# Screening crystals of space group Cmc2_1 that contain oxygen by volume per atom

We search 12 crystals of space group Cmc2_1 that contain oxygen for a volume per atom of 8.28 Å³, with a tolerance of 0.60 Å³. Candidates are calculated one by one using PBE in VASP. The mean atomic mass needs no new calculation. Its values for all candidates are:

| candidate | mean atomic mass (u) |
|---|---|
| MgZn2O3 | 33.8 |
| Hg2O | 139.1 |
| Mg2ZnO3 | 27.0 |
| MgCd2O3 | 49.5 |
| LaTaO4 | 64.0 |
| SiO2 | 20.0 |
| Be2CdO3 | 29.7 |
| PbO2 | 79.7 |
| KHfO2 | 62.4 |
| Zn2BeO3 | 31.3 |
| In2Te2O | 100.2 |
| TiPbO4 | 53.2 |

The search is guided by earlier results for crystals of space group Cmc2_1 that contain oxygen: where the mean atomic mass is higher, the volume per atom is mostly larger too.

1. We start with MgCd2O3 and obtain a volume per atom of 15.16 Å³.
2. The result exceeds the target. We pick a crystal with a lower mean atomic mass, SiO2 at 20.0 u, and obtain 8.32 Å³.

The calculation for SiO2 gives 8.32 Å³, which meets the target. In total the search needed two runs.